Finding the biaxial strain in the (0001) plane that gives MoSe2 (P6_3/mmc) a target in-plane stress

Goal: an in-plane stress of -1.964 GPa (tolerance 0.400 GPa) for MoSe2 (P6_3/mmc), by adjusting the biaxial strain in the (0001) plane. Method: LDA in the unnamed plane-wave code. I can only run calculations at the following settings: -1.5, -0.75, +0.75 and +1.5 %.

At +1.5 %, the first result was 3.333 GPa. The last value was too high. Because more stretching needs more tensile stress, I chose -0.75 % for the next run, and it gave -1.799 GPa. The result lies within the tolerance of the target, so no further runs are needed.